Goal: find the pressure at which TaNbW2 (F-43m) has a mean nearest-neighbour distance of 2.791 Å, within 0.002 Å. We use PW91 calculations in GPAW. Values are available at 0, 3, 6 and 12 GPa. Other settings have no entries.

First run: at 6 GPa, 2.780 Å.

The value so far is too low. Since pressure usually brings the atoms closer together, the next run uses 3 GPa. It gives 2.791 Å. The target is met within the tolerance. The search ends after two runs.